# A target volume per atom among crystals that contain nickel

Which of 15 crystals that contain nickel has a volume per atom of 13.25 Å³, within 0.30 Å³? We calculate the volume per atom with PBE in VASP 6.6.1, one candidate after another.

We start from the known mean atomic mass of the candidates, listed below.

```
candidate    structure  mean atomic mass (u)
CoNi2WO6            R3                 45.62
Ni3Ag2Sn2         C2/m                 89.89
Ca2Ni4Ag3         Cmcm                 70.95
Fe3CoNi2          C2/m                 57.31
DyFe6Ni4Si2       Immm                 60.65
In2Ni8As        P4/mmm                 70.37
Ni4N              R-3m                 49.76
AlNi2Ge         P4/mmm                 54.25
CoNi2Pd            R3m                 70.68
V3Ni2WC          Fd-3m                 66.58
Tm3Co2Ni2C7       Cmcm                 59.01
SmGa2Ni3         P-62m                 77.65
TiAl2Ni         I4/mmm                 40.13
V3Al2NiC         Fd-3m                 39.64
Ni4Pt3            C2/m                117.14
```

Earlier results establish a rule that holds for crystals that contain nickel: the mean atomic mass and the volume per atom mostly rise together. This rule steers the search. We calculate DyFe6Ni4Si2 first and obtain 12.45 Å³. The value falls short of the target, so we move to V3Ni2WC, whose mean atomic mass of 66.58 u is higher. It gives 12.07 Å³. The rule of thumb fails for V3Ni2WC, whose result moves away from the target. Other factors besides the mean atomic mass play a part. We continue with SmGa2Ni3, whose mean atomic mass is higher at 77.65 u, because the last result is too low. This yields 15.44 Å³. A straight line through the last two results crosses the target at a mean atomic mass near 70.46 u. We therefore calculate In2Ni8As, whose mean atomic mass of 70.37 u is closest, and get 13.08 Å³. The result matches the target within the tolerance, which identifies this crystal as the one sought.